# Search among crystals that contain selenium for a specified mean nearest-neighbour distance

Among 14 crystals that contain selenium, the one with a mean nearest-neighbour distance of 2.1253 Å, within 0.0200 Å, was sought. The mean nearest-neighbour distance was calculated for one candidate at a time at the PBEsol level with GPAW 26.7.0.

For each candidate, the mean atomic mass is already known and is given in the table below.

```
candidate	mean atomic mass (u)
Mg2ZnCdSeS3 (Cm)	50.2
Al2CuSe4 (spinel)	61.9
Hg2TeSe (P3m1)	151.9
Cu2Se (Pn-3m)	68.7
Mg2Ge2SeC2S (Fmm2)	41.1
GaInCu2Se4 (I-42m)	78.4
Sn2PbTe2Se (P3m1)	129.8
Hg6Te5Se (Cm)	160.0
Zr3HfSe8 (P1)	90.3
Zr2SeS3 (Imm2)	59.6
Ge2Bi2Te3SeS (Cm)	117.5
BeCdSeS (Pmm2)	58.1
KY3TeSeS3 (P-6)	67.6
IrSe2 (Pa-3)	116.7
```

Among crystals that contain selenium, a higher mean atomic mass has been found in earlier results to go mostly with a larger mean nearest-neighbour distance, and the selection was guided accordingly.

Initially, Zr3HfSe8 was calculated, and its mean nearest-neighbour distance was found to be 2.6290 Å.

As the value was too high, Mg2Ge2SeC2S was taken next because of its lower mean atomic mass of 41.1 u. A value of 2.1246 Å was obtained.

Agreement within the tolerance was thereby obtained, and the search among the crystals was ended after two runs.